Target band gap for Rb4GeS4 (P-43m) and the biaxial strain in the (001) plane that yields it

Search for Rb4GeS4 (P-43m): at what biaxial strain in the (001) plane is the band gap equal to 2.339 eV, within 0.010 eV? Each run is a PBEsol calculation in GPAW. Runs are available only at -4.5, -3, -1.5 and 0 %.

Run 1 at 0 % gives 2.206 eV.

First run: extreme setting, value too low. Remaining settings lie on one side. Run at −3 % gives 2.336 eV. That is close enough to 2.339 eV. Search done after two runs.